The task is to find the pressure at which BaMgSe2 (R-3m) has a mean nearest-neighbour distance of 2.895 Å, within 0.005 Å. The calculations use PBE+D4 in CP2K. The available settings are limited to 0, 2, 4 and 6 GPa.

The first run is at 0 GPa and gives 2.934 Å. So far the value is too high. It is known that pressure usually brings the atoms closer together. This points to 2 GPa as the next setting. The result is 2.895 Å. This lies within the tolerance. The search ends after two runs.